**The effective hole mass of crystals that contain yttrium and the choice of a crystal**

Among 8 crystals that contain yttrium, we look for one whose effective hole mass is 0.616 mₑ, to within 0.030 mₑ. Each candidate is calculated in turn with LDA (VWN), using FLEUR. The geometry of each crystal comes from an earlier relaxation with r2SCAN, which is a different method from the one used here.

Previous calculations provide the band gap for all candidates. They are shown in the table that follows.

| candidate | band gap (eV) |
|---|---|
| Y6ScInN8 (R-3m) | 0.344 |
| LaLuYScO6 (R3) | 3.810 |
| LaYMgO4 (I4mm) | 2.669 |
| Na2LaYO4 (C2/m) | 3.811 |
| YAlO3 (cubic perovskite) | 2.790 |
| YScGaN3 (Imm2) | 0.819 |
| Y2ScInN4 (Cm) | 0.869 |
| Lu2Y3AlO9 (P31m) | 4.263 |

Earlier results for crystals that contain yttrium show that those with a larger band gap mostly have a larger effective hole mass. This guides the choice of the next candidate.

The search starts with Na2LaYO4. Its effective hole mass is 1.472 mₑ.

This is too high, so the next candidate should have a smaller band gap: Y6ScInN8, with a band gap of 0.344 eV. It gives 0.633 mₑ.

Since the result is within the tolerance, the search has found its crystal.